# Finding the biaxial strain in the (0001) plane that gives Mg2ZnO3 (P-3m1) the right strain normal to the plane

Calculations with LDA in VASP 6.6.1 are used to track down the biaxial strain in the (0001) plane at which the strain normal to the plane of Mg2ZnO3 (P-3m1) comes to −0.832 %, allowing a margin of 0.100 %. Runs are available at -2, -1, +1 and +2 % and at no other settings.

At −1 %, the opening run comes out at 0.561 %. So far the result is too high. Physics offers a guide here: a crystal that is stretched in a plane usually gets thinner across it. Following that hint, the next run uses +2 % and yields −1.125 %. The runs at −1 % and +2 % fall on either side of the target, so the next one goes to +1 %, between them, giving −0.566 %. No available setting delivers the target of −0.832 % within the tolerance. It lies between the results of the neighbouring settings +1 % and +2 %, of which +1 % is closer at −0.566 %. Drawing a straight line between those two results suggests the target would be met at around +1.5 %.